**Search over pressure for a wanted basal-plane product of resistivity and mean free path of VB2 (P6/mmm)**

The pressure at which the basal-plane product of resistivity and mean free path of VB2 (P6/mmm) reaches 7.470 ×10⁻¹⁶ Ω m², within 0.010 ×10⁻¹⁶ Ω m², was determined by calculations with PBEsol in the unnamed plane-wave code. Calculations are restricted to the settings 0, 5, 10 and 15 GPa, and no others can be run.

The first run, at 0 GPa, gave 7.566 ×10⁻¹⁶ Ω m². Since the first run already used an extreme setting and its value came out too high, the search could only continue in one direction. The next run was made at 5 GPa, which gave 7.464 ×10⁻¹⁶ Ω m².

With this result the target of 7.470 ×10⁻¹⁶ Ω m² is reached within the tolerance, and the search was ended after two runs. From interpolation between the runs, about 4.71 GPa would be needed for exactly 7.470 ×10⁻¹⁶ Ω m².